# Selecting from crystals that contain boron by maximum zone-centre phonon frequency without LO shift

This section looks for a crystal among 14 crystals that contain boron whose maximum zone-centre phonon frequency without LO shift is 1399.5 cm⁻¹, within 30.0 cm⁻¹. Candidates are calculated one after another with PBE in the unnamed plane-wave code. Listed below is the mean nearest-neighbour distance of the candidates, as found in earlier calculations.

| candidate | mean nearest-neighbour distance (Å) |
|---|---|
| TaInB4 (Pmmm) | 2.02 |
| Ge2B13 (R-3m) | 1.80 |
| BP (R-3m) | 1.87 |
| InB3N4 (P3m1) | 1.61 |
| Al2GaBN4 (Pm) | 1.75 |
| VMnB2O6 (R-3) | 1.52 |
| BC2N (P222_1) | 1.55 |
| InBSb2 (R3m) | 2.45 |
| InB3Sb4 (R3m) | 2.37 |
| InBPN (P3m1) | 1.83 |
| AlBSbP (P3m1) | 2.17 |
| GaB2Sb2As (P3m1) | 2.27 |
| LaB3O6 (C2) | 1.48 |
| LaGaB2O6 (R3) | 1.55 |

Earlier results for crystals that contain boron show that those with a larger mean nearest-neighbour distance mostly have a lower maximum zone-centre phonon frequency without LO shift. This guides the choice of candidates. The search begins with InBSb2, which gives 495.7 cm⁻¹. That is too low, so a crystal with a smaller mean nearest-neighbour distance comes next: LaB3O6, with 1.48 Å. It gives 1412.1 cm⁻¹. This is the crystal that was looked for, so the search ends here.